Task: set the biaxial strain in the (001) plane so that the minimum direct gap of SiO2 (rutile) is 7.968 eV, within 0.030 eV. Method: HSEsol. Program: VASP 6.6.1. The structures used here come from a relaxation with PBEsol. That step came first. Calculations can be done at -3, -2, -1 and 0 % and at no other setting.

Run 1 is at 0 %. It gives 7.578 eV. The first run used a setting at one end of the range. Its value was too low. Only settings on one side remain. The next run uses -2 %. It gives 7.964 eV. At -2 %, the result is 7.964 eV. The target is met after two runs.